Adjustment of biaxial strain in the (110) plane to reach a target density in LaIn2Sn (P4/mmm)

Calculations with MACE-MPA-0 in MACE are used to find the biaxial strain in the (110) plane at which the density of LaIn2Sn (P4/mmm) comes to 7.31 g/cm³, to within 0.01 g/cm³. Calculations are available only at 0, +0.5, +1 and +1.5 %.

The first run, at 0 %, gives 7.34 g/cm³. So far the result is too high. It is known that stretching a crystal usually lowers its density. The search therefore moves to +0.5 %, and the result there is 7.29 g/cm³. The search ends without a setting that satisfies the tolerance. Settings 0 % and +0.5 % are neighbours, and the target of 7.31 g/cm³ lies between their results. Of these, +0.5 % comes closest, at 7.29 g/cm³. Interpolating linearly, the target would be reached near +0.30 %.